To find which of 10 films that contain phosphorus has an ionisation energy of 5.28 eV within 0.04 eV, candidates are calculated one at a time with HSE03 in VASP. The crystal structures had been relaxed with PBEsol before these calculations.

The following values of band gap come from earlier calculations on the candidates.

```
candidate          crystal structure                     film  band gap (eV)
Be3Si3SbP5(11-20)                  –  11 Å, Sb at the surface            0.6
AlInP2(11-20)                    R3m                    4.0 Å            2.6
Ga3As2P(100)                    Imm2                    3.9 Å            2.2
B2PN(11-20)                      R3m                    7.2 Å            0.8
AlGaInP3(11-20)                 P3m1                    4.0 Å            2.5
In3SbAsP(010)                   Imm2                    4.4 Å            1.5
In3Sb2P(010)                    Imm2                    6.7 Å            0.7
Al2GaP2N(11-20)                 P3m1                    5.5 Å            1.3
GaIn2AsP2(11-20)                P3m1                    8.2 Å            1.7
In2SbP(110)                        –   8 Å, Sb at the surface            0.9
```

In earlier results for films that contain phosphorus, band gap and ionisation energy have mostly risen together, a larger band gap going with a higher ionisation energy. This helps decide which candidate to try. The calculation for Al2GaP2N(11-20), the first candidate, gives 5.82 eV. To bring the value down, a crystal with a smaller band gap is chosen: Be3Si3SbP5(11-20), at 0.6 eV. It gives 5.25 eV. With this result the target is met, and the search among the crystals is complete.